Which of the crystals that contain niobium has the formation energy we want

We look for a crystal with a formation energy of -2.921 eV/atom, within 0.100 eV/atom, among 13 crystals that contain niobium, calculating one candidate after another with LDA in SIESTA.

The table that follows sets out the volume per atom for each candidate, taken from earlier calculations.

| candidate | structure | volume per atom (Å³) |
|---|---|---|
| Cs2TaNbO6 | P4/mmm | 13.42 |
| Nb3In | P4/mmm | 18.01 |
| Na2TaNbO6 | P4/m | 11.54 |
| TiNbMo2 | Imm2 | 15.65 |
| TaNbMo2As8 | P1 | 17.06 |
| Nb3VC2 | P3m1 | 12.86 |
| Sr2ZrNbO6 | P4/mmm | 13.26 |
| NbSi4Ge4C | R3m | 18.95 |
| NbRuN2 | P3m1 | 12.10 |
| TiNbSi2 | P4/mmm | 15.98 |
| HfNb3Si4 | Pm | 15.25 |
| Nb2W3Mo3 | R-3m | 15.69 |
| NbMo | Cmmm | 16.06 |

The choice is guided by what earlier results show for crystals that contain niobium: those with a larger volume per atom mostly also have a higher formation energy. First up is NbRuN2: its formation energy comes out at -0.746 eV/atom. Since the value is above the target, a crystal with a smaller volume per atom comes next. Na2TaNbO6, whose volume per atom is 11.54 Å³, yields -2.970 eV/atom. That settles it: this is the crystal that meets the target of -2.921 eV/atom.